Which biaxial strain in the (010) plane gives FeCo2NiB2 (Cm) a maximum atomic spin moment of 1.75 μB, to within 0.01 μB? This is determined by calculations with PBEsol in VASP 6.6.1. Calculations are limited to -2, -1, 0, +1 and +2 %.

The first run, at 0 %, gives 1.86 μB. Since one run cannot show the direction, and the value is above the target, the next run is at -1 %. It yields 1.81 μB. A straight line through the last two runs reaches the target at about -2.2 %. The nearest available setting is -2 %, which gives 1.75 μB. This matches the target within tolerance. Three runs in total.